The aim of this search is to find the biaxial strain in the (0001) plane at which the band gap of InTe (P6_3/mmc) reaches 0.598 eV, within 0.010 eV. Each setting is checked by a calculation with r2SCAN+rVV10 in VASP. The geometries entering the workflow had already been relaxed using PBE+D3(BJ), not the method of the property calculations. Runs are possible only at the following settings: -3.6, -2.4, -1.2 and 0 %.

The search begins at 0 %, where the calculation gives 0.460 eV. With the starting setting at the edge of what is available and its result below the target, the search can only proceed in one direction. It moves to -2.4 %, where the calculation returns 0.599 eV. The result is within the tolerance, so the workflow accepts it and stops the search. The runs, when interpolated, put the setting for exactly 0.598 eV at roughly -2.38 %.